Adjusting share of Ag replaced by Pt to reach a target transverse speed of sound in TaAg4 (I4/m)

At which share of Ag replaced by Pt does TaAg4 (I4/m) have a transverse speed of sound of 1.73 km/s, to within 0.02 km/s? Calculations with r2SCAN in the unnamed code are used to answer this. Runs are possible only at the following settings: 0, 25, 50, 75 and 100 %.

At 75 %, the first result is 2.16 km/s.

The result lies above the target. To find out which way to move, a second run is made at 50 %, giving 2.13 km/s.

Not far enough yet. Continuing in the same direction to 25 % gives 1.99 km/s.

Since the value moved the right way but fell short, 0 % is tried next, with a result of 1.73 km/s.

Being within the tolerance, this result concludes the search.